The hunt through crystals of space group Cm for a given effective hole mass

The goal is a crystal with an effective hole mass of 0.517 mₑ, within 0.080 mₑ, from a pool of 16 crystals of space group Cm. Calculations with PBEsol, run in VASP, check the candidates one by one. Earlier calculations supply one number per candidate, the minimum direct gap:

| candidate | minimum direct gap (eV) |
|---|---|
| LaY3Si6N8O6 | 3.30 |
| B4Sb2AsP | 0.91 |
| Al5In3Sb8 | 0.70 |
| Ge5Te2Se2S | 0.29 |
| Cs2Ge2Br3Cl3 | 0.74 |
| AlGa7As5P3 | 0.91 |
| YAl2Ga2InP6 | 1.21 |
| Mg2Zn3O5 | 1.49 |
| MgTaVO6 | 2.42 |
| Al5InAs5P | 1.43 |
| Cd5SeS4 | 0.84 |
| MgPb4SeS4 | 0.79 |
| YSc4In2N7 | 0.84 |
| Y3Sc2In3N8 | 1.14 |
| YScAlN3 | 0.60 |
| VGaC2 | 0.67 |

Earlier results for crystals of space group Cm show that those with a larger minimum direct gap mostly have a larger effective hole mass. This guides the choice of the next candidate.

1. The first candidate is Mg2Zn3O5, with an effective hole mass of 0.768 mₑ.
2. Since the result is too high, the search turns to YAl2Ga2InP6, whose minimum direct gap is smaller at 1.21 eV. Its result is 0.787 mₑ.
3. Contrary to the rule of thumb, YAl2Ga2InP6 lands further from the target, a sign that minimum direct gap alone does not decide the outcome. We go on. Since the result is too high, the search turns to B4Sb2AsP, whose minimum direct gap is smaller at 0.91 eV. Its result is 0.239 mₑ.
4. If the last two results are joined by a straight line, the target falls at a minimum direct gap of roughly 1.06 eV. Of the remaining crystals, Y3Sc2In3N8 (1.14 eV) is nearest, and it yields 0.507 mₑ.

The value lies within the tolerance, which makes this crystal the answer to the search.